The question is at which biaxial strain in the (001) plane the minimum direct gap of AlB3As4 (P-43m) reaches 0.699 eV, within 0.030 eV. We answer it with LDA calculations in SIESTA 5.4.2. Keep in mind that the geometries come from an earlier relaxation with PBEsol. Keep in mind that the calculations are available at -4.5, -3, -1.5 and 0 % and at no other settings.

We start at 0 %. This gives 1.037 eV. Starting from an extreme setting, the first result was too high. Settings on that side are exhausted by definition, so we move inward to -1.5 %. The result there is 0.859 eV. The last two runs suggest, by a straight line, a setting of about -2.8 %. At -3 %, the closest available, the result is 0.679 eV. This falls inside the tolerance, so no further runs are needed. In total the search took three runs.

The following table gives each run in turn, in the same order as they were made.

<table>
<tr><th>strain (%)</th><th>minimum direct gap (eV)</th></tr>
<tr><td>0</td><td>1.037</td></tr>
<tr><td>-1.5</td><td>0.859</td></tr>
<tr><td>-3</td><td>0.679</td></tr>
</table>